This section determines, by vdW-DF-cx calculations in SIESTA, the strain along [0001] under uniaxial stress for which the band gap of Sb2TeSe2 (R-3m) is 0.581 eV, within 0.010 eV. The structures used here had been relaxed previously with a separate method, HSE06+D3. No settings other than -2, -1, 0, +1 and +2 % are accessible to calculation.

At 0 %, the first run yields 0.499 eV. This value is too low, and a single run does not show which way to go. A second run is therefore made at −2 %, giving 0.368 eV. Drawing a straight line through the two latest results gives about +1.3 % for the target. The run is made at +1 %, the nearest available setting, and yields 0.557 eV. The change was in the right direction but insufficient. Continuing to +2 % gives 0.584 eV. This satisfies the tolerance. In total the search comprised four runs.

All calculations described above are summarized below in chronological order.

| strain (%) | band gap (eV) |
|---|---|
| 0 | 0.499 |
| −2 | 0.368 |
| 1 | 0.557 |
| 2 | 0.584 |